### A screen of crystals of four elements by formation energy

The aim is to find, among 13 crystals of four elements, a crystal with a formation energy of -0.863 eV/atom within 0.080 eV/atom. Candidates are calculated one after another with MACE-MPA-0 in MACE 0.3.16.

The table lists the mean nearest-neighbour distance of each candidate, taken from earlier calculations.

```
candidate,mean nearest-neighbour distance (Å)
Ba2SiGeO6 (Fm-3m),2.08
Al2GaNi4Ge (P4/mmm),2.51
Li2Pd3SO8 (R-3m),1.84
ZrHf2SiO8 (Amm2),1.92
Fe2CoNi3Pt2 (Pmmm),2.60
Ta2GeSnO8 (I-4),1.94
TaNb2VN4 (R-3m),2.15
TiTeH2O6 (R-3),1.58
KInCu2O4 (Amm2),2.00
NaCdHBr2 (Pmmm),2.56
MgPb2TeSe2 (Imm2),2.92
CrW3MoN5 (P3m1),2.14
BaGaNi2Si (I4mm),2.54
```

Earlier results for crystals of four elements show that those with a larger mean nearest-neighbour distance mostly have a higher formation energy. This guides the choice of candidates.

Calculating Ta2GeSnO8 first gives a formation energy of -2.298 eV/atom. Since the value is too low, we turn to Al2GaNi4Ge, with a larger mean nearest-neighbour distance of 2.51 Å. The result is -0.441 eV/atom. To bring the value down, the search moves to a smaller mean nearest-neighbour distance. With 2.15 Å, TaNb2VN4 is chosen, and it gives -0.942 eV/atom. The result is close enough to -0.863 eV/atom, so this crystal is the one the search was looking for.